# Searching crystals of space group P3m1 for a target effective hole mass

Which of 10 crystals of space group P3m1 has an effective hole mass of 0.42 mₑ, within 0.07 mₑ? We calculate the effective hole mass for one candidate at a time, with SCAN in GPAW. These calculations start from structures that were already relaxed with PBEsol. Earlier calculations supply one number per candidate: its band gap. The table gives these numbers.

| candidate | band gap (eV) |
|---|---|
| YAlN2 | 2.23 |
| Al2GaBN4 | 3.99 |
| Mg4TeSeS2 | 1.93 |
| ZnSiN2 | 1.13 |
| Zn3BeS4 | 3.23 |
| GaIn5P6 | 0.82 |
| Al4Ga2As5P | 1.39 |
| Al3As2P | 1.67 |
| ZnCdHgSe3 | 0.34 |
| ScGaN2 | 2.60 |

A rule of thumb guides the next pick. In earlier results for crystals of space group P3m1, those with a larger band gap mostly have a larger effective hole mass. First up is ZnCdHgSe3, with an effective hole mass of 0.11 mₑ. The result is below the target. We turn to a crystal with a larger band gap: GaIn5P6, at 0.82 eV. Its result is 0.18 mₑ. Draw a straight line through the last two points. It reaches the target at a band gap of roughly 2.47 eV. ScGaN2, at 2.60 eV, is the closest match left. It gives 2.50 mₑ. A straight line through the last two results puts the target at a band gap of about 1.00 eV. Of the crystals left, ZnSiN2 comes closest, at 1.13 eV. It gives 0.72 mₑ. The search has not found the crystal it was after. Its band gap should be between 0.82 eV and 1.13 eV, judging by the results so far and by the rule that steered the search. None of the candidates not yet tried lies there. The nearest result was for GaIn5P6, at 0.18 mₑ.